Target: a density of 2.44 g/cm³ for BN (R3m), within 0.01 g/cm³. Calculations with r2SCAN+rVV10 in VASP 6.6.1 search over pressure. Only the settings 0, 1.5, 3 and 4.5 GPa are available for runs.

At 0 GPa, the result is 2.36 g/cm³. So far the result is too low, and pressure raises the density. The search therefore moves to 1.5 GPa: 2.44 g/cm³. That meets the target of 2.44 g/cm³ within tolerance. The search stops here, after two runs.